The question is at which biaxial strain in the (001) plane the strain normal to the plane of PbZrO3 (Amm2) reaches 1.1 %, within 0.2 %. We answer it with PBEsol calculations in VASP 6.6.1. Only the settings -1.6, -0.8, +0.8 and +1.6 % can be used here, so any value in between has to be judged from these runs.

Run 1 is at +1.6 % and yields -1.5 %. The current value is too low, and a crystal that is stretched in a plane usually gets thinner across it. This points to -0.8 % as the next setting. The run gives 0.8 %.

The last step went the right way but not far enough. Going further, to -1.6 %, gives 1.6 %. Neither -1.6 % nor -0.8 % gives a result within the tolerance, although the target of 1.1 % falls between them and no setting lies in between. The nearer one is -0.8 %, with 0.8 %. Linear interpolation suggests the target would be reached at about -1.10 %.

The following table gives each run in turn, in the same order as they were made.

| strain (%) | normal strain (%) |
|---|---|
| 1.6 | -1.5 |
| -0.8 | 0.8 |
| -1.6 | 1.6 |